**Finding the shear strain between [1-100] and [0001] at which Cu3Ag2 (R-3m) reaches a target mean nearest-neighbour distance**

The aim here is to find the shear strain between [1-100] and [0001] at which the mean nearest-neighbour distance of Cu3Ag2 (R-3m) equals 2.547 Å to within 0.001 Å. The calculations use PBEsol as implemented in SIESTA. Calculations are available only at 0, +1.12, +2.25 and +3.38 %.

The initial run is made at +2.25 % and gives 2.552 Å. The value exceeds the target, but one run alone does not reveal the direction to go. A second run at +1.12 % gives 2.557 Å. From a linear estimate through the last two points, the target lies at about +3.4 %. The next run therefore uses +3.38 % and gives 2.547 Å. With this result inside the tolerance, the search is complete.